**Band gap of SnSeS (single layer) as a function of biaxial strain in its plane**

At which biaxial strain in its plane does the band gap of SnSeS (single layer) reach 0.90 eV, within 0.01 eV? RPBE+D3+SOC calculations in VASP 6.6.1 are used to find out. All calculations used structures relaxed beforehand with PBEsol. Runs are available only at 0, +1, +2 and +3 %.

We begin at +3 % and obtain 1.11 eV.

A run at one limit of the range gave a value that is too high. The search can only move inward from there. Next comes +2 %, with a result of 1.04 eV.

From the last two runs, a straight line places the target at roughly 0.0 %, so the nearest available setting, 0 %, is run next and gives 0.91 eV.

With 0.91 eV at 0 %, the target of 0.90 eV is reached after three runs.